This page follows a search among 11 crystals that contain selenium for a density of 5.21 g/cm³, within 0.20 g/cm³. Each candidate gets its own rVV10 calculation in the unnamed code. The following table gives the mean atomic mass, known in advance, for each candidate.

| candidate | structure | mean atomic mass (u) |
|---|---|---|
| VSe2 | P-3m1 | 70 |
| WTeSe | P-3m1 | 130 |
| ZrTi3Se4S4 | Cm | 57 |
| H4SeC7 | Pbca | 14 |
| Sc4Te5Se | Cm | 90 |
| ZrWTe2Se2 | P3m1 | 115 |
| Ge2SeS | Pmc2_1 | 64 |
| Ge2TeSe2S | P3m1 | 77 |
| ZnGeSe2 | P4mm | 74 |
| In2SeS | R3m | 85 |
| SeCO | R3m | 36 |

Earlier results for crystals that contain selenium suggest a rule of thumb. If the mean atomic mass is higher, the density is mostly higher as well, and this steers the search. We begin with SeCO and obtain a density of 2.66 g/cm³. Too low, so we pick Ge2TeSe2S, with a higher mean atomic mass of 77 u, and get 5.28 g/cm³. The search therefore ends with this crystal as the one we are looking for.